This search looks for the strain along [001] under uniaxial stress at which Co2NiS4 (spinel) reaches a volume per atom of 13.75 Å³, within 0.02 Å³. I ran the calculations with PBEsol in VASP 6.6.1. My runs are restricted to a fixed set of settings, namely -3, -1.5, 0, +1.5 and +3 %.

At +1.5 %, the first result was 13.97 Å³. The last value was too high. Because stretching a crystal usually gives it more volume, I chose 0 % for the next run, and it gave 13.89 Å³. The linear estimate from the two latest runs is -2.6 %. Taking the nearest setting, -3 %, I obtained 13.74 Å³. The result lies within the tolerance of the target, so no further runs are needed.